# Screening crystals that contain zinc by effective electron mass

The aim is to find, among 15 crystals that contain zinc, one with an effective electron mass of 0.453 mₑ, give or take 0.010 mₑ. Candidates are calculated one by one with PBEsol in Quantum ESPRESSO 7.5. From previous calculations, the minimum direct gap of every candidate is known. The table lists them.

| candidate | structure | minimum direct gap (eV) |
|---|---|---|
| NaZnF3 | cubic perovskite | 5.369 |
| Zn4Ga2O7 | P6_3/mmc | 0.952 |
| MgZn3Cd2O6 | Cm | 0.428 |
| Mg4ZnO5 | I4/m | 3.878 |
| Zn2Al3InO8 | R-3m | 2.923 |
| Zn2BeSeS2 | I-4m2 | 2.327 |
| ScZn2CuS4 | I-42m | 1.936 |
| SrZn3O4 | R-3m | 1.518 |
| Zn6Cd2SeS7 | Cm | 1.392 |
| Zn7Se2S5 | I-4m2 | 1.716 |
| Zn5SeS4 | Cm | 1.799 |
| CaZn2O3 | I4/mmm | 1.863 |
| Zn3HgSe2S2 | Amm2 | 0.691 |
| Zn4TeSe2S | Pmm2 | 0.924 |
| ZnSe | P6_3mc | 1.256 |

For crystals that contain zinc, earlier data suggest the minimum direct gap and the effective electron mass mostly rise together: a larger minimum direct gap usually means a larger effective electron mass. This steers the search.

Candidate one is MgZn3Cd2O6, and it gives 0.118 mₑ. Since the value falls short, we turn to Zn2Al3InO8, with a larger minimum direct gap of 2.923 eV. The result is 0.302 mₑ. By a straight line through the two latest points, the target corresponds to a minimum direct gap of about 4.971 eV. We pick NaZnF3, at 5.369 eV, and get 0.458 mₑ. This is the crystal we were looking for, found after three runs.